At which share of Se replaced by Te does the mean nearest-neighbour distance of Cd4Se3S (P-43m) come to 2.6592 Å, within 0.0040 Å? We answer this with PBEsol calculations in VASP. The settings we can compute are limited to 0, 33.3, 66.7 and 100 %.

The first run, at 66.7 %, gives 2.6339 Å. That is too low, and one run does not tell us which way to go, so we try a second run at 33.3 %. It gives 2.6062 Å. The linear estimate from the last two runs is about 97 %. The nearest setting we can use is 100 %, and it gives 2.6591 Å. That is inside the tolerance for a target of 2.6592 Å, so we stop after three runs.